This report covers a search for the pressure that gives Al4CoNi3 (P4/mmm) a mean nearest-neighbour distance of 2.462 Å within 0.001 Å, based on MEAM calculations in LAMMPS. No settings other than 0, 1.5, 3 and 6 GPa can be run.

The initial calculation is made at 0 GPa and returns 2.477 Å. The result so far is too high, and pressure usually brings the atoms closer together. On that basis the search continues with 1.5 GPa, which returns 2.469 Å.

Fitting a straight line to the last two results puts the target near 2.8 GPa. A run at 3 GPa, the nearest available setting, yields 2.462 Å. This agrees with the target within tolerance, which ends the search.